The task is to find the pressure giving HfN (rock salt) a Fermi velocity of 11.28 ×10⁵ m/s, to within 0.03 ×10⁵ m/s. Runs are done with PBE in VASP. At present, runs can be done only at 0, 5, 10 and 20 GPa.

Starting at 0 GPa gives 10.64 ×10⁵ m/s. Since the first run, at an extreme setting, came out too low, settings on only one side are left. Next: 5 GPa, giving 10.81 ×10⁵ m/s. A straight line through the last two results meets the target at about 18.8 GPa, so we run at the nearest available setting, 20 GPa, and get 11.27 ×10⁵ m/s. That lies within tolerance of the target of 11.28 ×10⁵ m/s. The search ends after three runs.